The aim is to find the pressure that brings the minimum optical phonon frequency of GaInN2 (R-3m) to 131 cm⁻¹ within 1 cm⁻¹, using PBEsol calculations performed in VASP 6.6.1. The available runs are restricted to the settings 0, 4, 8 and 16 GPa.

Starting at 0 GPa, the calculation returns 127 cm⁻¹. Because the initial run was made at the extreme setting and its value was too low, the search could continue in one direction only. At 8 GPa the value is 141 cm⁻¹. The last two results, joined by a straight line, reach the target at roughly 2.3 GPa. At 4 GPa, the nearest available setting, the result is 134 cm⁻¹. No setting meets the tolerance. The target of 131 cm⁻¹ lies between the results for the neighbouring settings 0 GPa and 4 GPa, but neither is close enough. The nearer of the two is 4 GPa, with 134 cm⁻¹. Linear interpolation between the two results reaches the target at about 2.3 GPa.